Out of 15 crystals of two elements, which has a maximum zone-centre phonon frequency without LO shift of 292.9 cm⁻¹, within 30.0 cm⁻¹? I computed candidates one after another with r2SCAN in the unnamed code.

The mean atomic mass is already known for each candidate:

| candidate | structure | mean atomic mass (u) |
|---|---|---|
| ZnS | wurtzite | 48.7 |
| SiGe | P-6m2 | 50.4 |
| InSb | zinc blende | 118.3 |
| SiC | zinc blende | 20.0 |
| GaSb | rock salt | 95.7 |
| Si3Ge | R3m | 39.2 |
| CaF2 | Pnnm | 26.0 |
| CaF2 | fluorite | 26.0 |
| ZnS | P6_3mc | 48.7 |
| SnS | Pnma | 75.4 |
| GeC | P6_3mc | 42.3 |
| BaSn5 | P6/mmm | 121.8 |
| Sn2C | antifluorite | 83.1 |
| PbS | rock salt | 119.6 |
| SiO2 | P3_221 | 20.0 |

The choice uses a trend from earlier results for crystals of two elements: where the mean atomic mass is higher, the maximum zone-centre phonon frequency without LO shift is mostly lower.

1. PbS goes first and gives a maximum zone-centre phonon frequency without LO shift of 41.5 cm⁻¹.
2. As the value fell short of the target, GaSb, whose mean atomic mass is lower at 95.7 u, was calculated next and gave 113.3 cm⁻¹.
3. A straight line through the last two results puts the target at a mean atomic mass of about 35.9 u. Closest among those left is Si3Ge (39.2 u), which gives 499.7 cm⁻¹.
4. Joining the last two results by a straight line, the target falls at a mean atomic mass of about 69.4 u. Next is SnS, at 75.4 u: 294.4 cm⁻¹.

This crystal fits, so the search stops.